**Screening films with (11-20) faces for a target surface energy**

Which of 13 films with (11-20) faces has a surface energy of 2.2 J/m², within 0.1 J/m²? We calculate the surface energy one candidate at a time with PBEsol in GPAW. The mean nearest-neighbour distance of each candidate is known from earlier calculations, as listed below.

```
candidate          crystal structure    film  mean nearest-neighbour distance (Å)
LiSn2As2(11-20)                 R-3m   8.0 Å                                 2.66
Cd2SnTeSe2(11-20)               P3m1   4.2 Å                                 2.63
Cs2NaBr3(11-20)                P-3m1   4.7 Å                                 3.12
InN(11-20)                  wurtzite   7.1 Å                                 2.10
BaSi2(11-20)                   P-3m1  10.1 Å                                 2.72
VAlC2(11-20)                     R3m   8.1 Å                                 1.87
CdGeN2(11-20)                   P3m1   9.8 Å                                 1.92
Hg3Te2Se(11-20)                 P3m1   9.0 Å                                 2.69
GaBSb2(11-20)                   P3m1   4.0 Å                                 2.29
CdAu(11-20)                  WC type   9.1 Å                                 2.79
KBiS2(11-20)                    R-3m  10.2 Å                                 2.80
LuYO3(11-20)                P6_3/mmc   7.3 Å                                 2.11
NbMoB4(11-20)                 P6/mmm   7.7 Å                                 1.96
```

Earlier results for films with (11-20) faces show that a larger mean nearest-neighbour distance mostly goes with a lower surface energy, which guides the choice. We start with GaBSb2(11-20), whose surface energy comes out as 0.5 J/m². Since the value lies below the target, we turn to CdGeN2(11-20), whose mean nearest-neighbour distance is smaller at 1.92 Å. It gives 0.7 J/m². The value is too low. VAlC2(11-20), with a smaller mean nearest-neighbour distance (1.87 Å), gives 2.2 J/m². This is the crystal sought, found after three runs.